We searched 10 crystals that contain tin for a Fermi velocity of 2.3 ×10⁵ m/s within 0.3 ×10⁵ m/s, running PBEsol in GPAW on one candidate at a time. Each candidate's mean nearest-neighbour distance, taken from earlier calculations, is given in the table.

| candidate | structure | mean nearest-neighbour distance (Å) |
|---|---|---|
| AuSn2Bi | P-3m1 | 2.927 |
| LuPd2Sn | Heusler | 2.867 |
| InNi2Sn | Heusler | 2.696 |
| SiSn | CsCl type | 2.987 |
| VSiSnC | P3m1 | 2.070 |
| PdSn | R-3m | 2.787 |
| Ag3Sn | P-3m1 | 2.863 |
| GeSn | Fmmm | 2.687 |
| Ni2WSn | Heusler | 2.620 |
| SiGeSn2 | C222 | 2.774 |

The choice was guided by earlier results for crystals that contain tin: a larger mean nearest-neighbour distance mostly went with a higher Fermi velocity.

First, AuSn2Bi was calculated and gave 9.5 ×10⁵ m/s.

This was too high, so the next candidate had a smaller mean nearest-neighbour distance: Ni2WSn, at 2.620 Å. It gave 2.7 ×10⁵ m/s.

Since the result was too high, we chose VSiSnC, with a smaller mean nearest-neighbour distance of 2.070 Å. It gave 2.4 ×10⁵ m/s.

With this result the crystal was identified, and the search was complete.